My aim was to find the share of W replaced by Ta for which the lattice parameter a of W5Mo (Cmmm) comes to 3.197 Å with an accuracy of 0.001 Å. I did this with PBE in VASP. Only 0, 5, 10 and 20 % could be used as settings in my runs.

My first run, at 5 %, gave 3.184 Å. With the value too low and only one point so far, I needed a second run to see the trend. At 20 % I got 3.197 Å. The result is within the tolerance, which ended the search after two runs.